This search looks for the pressure that brings the lattice parameter a of BaAgBi (P6_3/mmc) to 4.9602 Å within 0.0020 Å, using VASP with optB86b-vdW. The settings available for a run are 0, 0.5, 1 and 1.5 GPa, and nothing in between.

Our first setting is 0.5 GPa, which gives 4.9653 Å. So far the value is too high, and pressure usually shortens the lattice parameters. That points to 1.5 GPa as the next setting, and it gives 4.9445 Å. We now know the target falls between 0.5 GPa and 1.5 GPa. At 1 GPa, between the two, we get 4.9544 Å. No available setting meets the target. Neighbouring settings 0.5 GPa and 1 GPa bracket 4.9602 Å, yet both results fall outside the tolerance. Of the two, 0.5 GPa comes closest at 4.9653 Å, and linear interpolation puts the target near 0.73 GPa.